## Determination of the biaxial strain in the (0001) plane that gives Ru (hcp) the required minimum optical phonon frequency

This section describes a search for the biaxial strain in the (0001) plane that brings the minimum optical phonon frequency of Ru (hcp) to 159.8 cm⁻¹, within 2.0 cm⁻¹. All runs use EAM in LAMMPS. Runs can be carried out at -1.6, -0.8, 0, +0.8 and +1.6 % only.

A first calculation is carried out at +1.6 %. It gives 188.8 cm⁻¹.

At the extreme setting used first, the computed value is too high. The remaining settings lie on a single side, and 0 % is taken next. It gives 159.4 cm⁻¹. The result matches the target within the tolerance, and the workflow stops after two runs.